We look for the biaxial strain in the (0001) plane that gives SiSn3C2 (P3m1) a density of 5.865 g/cm³, within 0.030 g/cm³. Each run is an r2SCAN+rVV10 calculation in the unnamed plane-wave code. Runs were possible at a fixed set of settings only. These were -2.4, -1.2, 0, +1.2 and +2.4 %.

At 0 %, the calculation gives 6.027 g/cm³. It is known that stretching a crystal usually lowers its density. With the value too high, the search turns to +2.4 %. The result there is 5.753 g/cm³. A straight line through the last two runs hits the target at about +1.4 %. The nearest available setting is +1.2 %. It gives 5.884 g/cm³. That is within the tolerance, and the search ends.